Biaxial strain in the (0001) plane required for a given band gap of CaMg2Sb2 (P-3m1)

For CaMg2Sb2 (P-3m1), the biaxial strain in the (0001) plane was sought at which the band gap equals 0.61 eV to within 0.02 eV, using FLEUR MaX-R8.1 with PBEsol. Only the settings -1.5, -0.75, 0, +0.75 and +1.5 % can be used for the runs.

Starting at 0 % gave 0.70 eV. Being above the target, this value calls for a second run to show which way to go. At +1.5 %, 0.54 eV was obtained.

A linear estimate from the last two results places the target near +0.84 %. The closest available setting is +0.75 %, which gave 0.62 eV. The target of 0.61 eV is thereby met within the tolerance, and the search was stopped.

The sequence of runs is reproduced in the table that follows.

| strain (%) | band gap (eV) |
|---|---|
| 0 | 0.70 |
| 1.5 | 0.54 |
| 0.75 | 0.62 |